Here we search for an electron affinity of 3.428 eV, within 0.100 eV, among 13 films with (111) faces. Candidates are calculated one at a time with r2SCAN in GPAW. Before these calculations, all structures were relaxed with PBEsol. The following table shows the band gap for all candidates, known from earlier calculations.

```
candidate      crystal structure                               film  band gap (eV)
Ge(111)                  diamond                   19.7 Å, H-capped            0.6
Si4Br(111)                     –  13 Å, H-capped, Br at the surface            1.0
LaB6(111)                  Pm-3m                              4.8 Å            0.3
Mg2Sn(111)          antifluorite                             15.6 Å            0.5
Si4F(111)                      –   13 Å, H-capped, F at the surface            1.0
Si4H(111)                      –   13 Å, H-capped, H at the surface            1.2
Li3As(111)            Cu3Au type                              4.5 Å            0.2
Li2O(111)           antifluorite                             15.9 Å            3.4
PbF2(111)               fluorite                              6.8 Å            4.8
Si(111)                  diamond                    6.3 Å, H-capped            1.6
Si4Cl(111)                     –  13 Å, H-capped, Cl at the surface            1.1
Li8Ag2O5(111)                  –            13 Å, Ag at the surface            0.3
Cs2HfCl6(111)              Fm-3m                             11.9 Å            4.8
```

For films with (111) faces, a larger band gap mostly goes with a smaller electron affinity, according to earlier results. This helps us decide which candidate to try. Starting with LaB6(111), we get an electron affinity of 3.794 eV. The result is above the target. We therefore pick a crystal with a larger band gap, Si4Br(111) (1.0 eV), and get 4.518 eV. The result for Si4Br(111) is further off, although the rule of thumb said otherwise. This shows that the band gap does not tell the whole story. We go on. Since we are above the target, we move to a larger band gap and try Si(111), with a band gap of 1.6 eV. This gives 3.427 eV. This lies within the tolerance of the target, so we have found our crystal.